Calculations at the PBE+D3(BJ) level with GPAW were used to find the pressure for which the volume per atom of TaReSe4 (P-6m2) equals 20.02 Å³ to within 0.03 Å³. No runs are possible at settings other than 0, 0.5, 1 and 1.5 GPa.

The first calculation, performed at 0 GPa, yielded 20.26 Å³. The value obtained so far was too high. Since pressure lowers the volume per atom, the search moved to 1 GPa, which gave 19.84 Å³. A linear estimate based on the last two results places the target near 0.57 GPa. The closest available setting is 0.5 GPa, at which 20.04 Å³ was obtained. With this value, the target is reproduced within the tolerance, and the search was terminated.